Among 14 crystals of space group Fd-3m, a crystal with a bulk modulus of 202 GPa, within 6 GPa, was sought. Candidates were calculated one after another using r2SCAN in the unnamed code. The following values of volume per atom, one per candidate, came from earlier calculations.

```
candidate,volume per atom (Å³)
VAgO3,11.989
LiZn,14.172
TaAgO3,14.133
SnSe2,27.249
LiGa,14.681
LiAl,15.946
Ge3N4,9.901
Co,11.268
Ti2C,13.347
Pd,15.801
Fe3O4,10.777
SnS2,23.680
TiO2,24.216
AgNbO3,14.125
```

Among crystals of space group Fd-3m, a larger volume per atom had mostly gone with a lower bulk modulus in earlier results, and the choice was guided by this.

1. The first candidate was LiAl, with a bulk modulus of 50 GPa.
2. Being too low, the value called for a crystal with a smaller volume per atom. Ge3N4, at 9.901 Å³, was chosen and gave 247 GPa.
3. A straight line through the last two results gave about 11.282 Å³ for the volume per atom at the target. The candidate left closest to this was Co, at 11.268 Å³, and it gave 205 GPa.

With a result within the tolerance around the target of 202 GPa, this crystal was taken as the match after three runs.